## Dependence of the transverse strain of TaNbV2N4 (Pm) on the strain along [100] under uniaxial stress

Which strain along [100] under uniaxial stress brings the transverse strain of TaNbV2N4 (Pm) to -0.17 %, within 0.03 %, was established by successive PBE calculations with VASP 6.6.1. Only the settings -1.5, -0.75, +0.75 and +1.5 % can be examined, as the runs are restricted to these values.

A first run at +1.5 % produces -0.33 %.

It is known that a crystal that is stretched in one direction usually shrinks across it. As the result so far was too low, the search continued with +0.75 %, yielding -0.17 %.

After two runs, the setting +0.75 % gives -0.17 %, which satisfies the target.